## Progress report: searching crystals of space group Pm for a given minimum direct gap

I have 16 crystals of space group Pm to choose from, and I want one with a minimum direct gap of 1.648 eV within 0.100 eV. I compute the minimum direct gap for one candidate at a time, with mBJ in VASP. I did not relax the structures in this step. They come from an earlier relaxation with PBEsol.

For every candidate I already have the mean atomic mass, given in this table.

```
candidate,mean atomic mass (u)
CdSiH2O4,26
GaIn3O6,51
GaAl3As4,56
ScAl3O6,22
Al3InAs3P,56
ZrHf2TiO8,52
MgCdSn2O4,55
KInH2O2,31
ScAlB2N4,19
ZrHfTi2S8,52
AlGa2BAs4,60
MgZn3Se4,67
Hf3Ge3N8,62
Ga2In2SbAs3,89
Si2GeSnO8,31
ZnSnSe2,86
```

Earlier results for crystals of space group Pm indicate that the minimum direct gap tends to be smaller when the mean atomic mass is higher, so I chose candidates with this in mind.

I started with Si2GeSnO8. Its minimum direct gap comes out as 4.000 eV. The value is above the target. I therefore chose MgZn3Se4, with its higher mean atomic mass of 67 u, and got 3.022 eV. Since the result is too high, I moved to ZnSnSe2, whose mean atomic mass is higher at 86 u. The result is 1.635 eV. This crystal is the one that matches the target of 1.648 eV, so the search is complete.